### Selecting one of the films with (11-20) faces by electron affinity

This section searches 10 films with (11-20) faces for one with an electron affinity of 3.132 eV within 0.050 eV. Each candidate's electron affinity is calculated in turn with revTPSS, using VASP 6.6.1. Structural relaxation was carried out separately, with r2SCAN, before the present calculations were run.

Earlier calculations give the following values of band gap for the candidates.

| candidate | crystal structure | film | band gap (eV) |
|---|---|---|---|
| MgScGaO4(11-20) | R3m | 6.6 Å | 3.4 |
| AlGa2In2Sb5(11-20) | R3m | 9.0 Å | 0.8 |
| SnPb2Se3(11-20) | P-3m1 | 8.6 Å | 0.9 |
| InSb(11-20) | wurtzite | 4.6 Å | 1.5 |
| CdSe(11-20) | wurtzite | 4.3 Å | 2.4 |
| KNO3(11-20) | R3m | 11.0 Å | 3.3 |
| Al3In2P5(11-20) | R3m | 4.0 Å | 2.2 |
| Sn3Te2Se(11-20) | P-3m1 | 4.4 Å | 1.1 |
| HgCdTe2(11-20) | R3m | 9.4 Å | 1.1 |
| LiBC(11-20) | P6_3/mmc | 8.2 Å | 1.3 |

The choice is guided by earlier results for films with (11-20) faces, in which a larger band gap usually accompanies a smaller electron affinity.

Starting with HgCdTe2(11-20) gives an electron affinity of 4.054 eV. This is too high, so a crystal with a larger band gap comes next: KNO3(11-20), whose band gap is 3.3 eV. It gives 2.748 eV. Linear estimate from the last two results: band gap about 2.7 eV. Closest remaining candidate: CdSe(11-20), at 2.4 eV. Result: 3.605 eV. On the basis of the search rule and the values obtained, the required band gap lies between 2.4 eV and 3.3 eV. None of the candidates not yet calculated has a band gap in this interval, and the search therefore stops here. The nearest value obtained was 2.748 eV, for KNO3(11-20).